At which biaxial strain in the (0001) plane does HfMoN2 (P-6m2) have a volume per atom of 10.936 Å³, within 0.030 Å³? This is determined with PET-MAD-S 1.6 calculations in UPET 0.3.1. Runs are possible only at -2, -1, 0, +1 and +2 %.

The first run, at 0 %, gives 10.603 Å³. The current value is too low, and stretching a crystal usually gives it more volume. The search therefore moves to +1 %. The result there is 10.774 Å³.

From a straight line through the last two points, the target lies near +1.9 %. At +2 %, the nearest setting, the result is 10.931 Å³. The result lies within the tolerance, and no further runs are needed.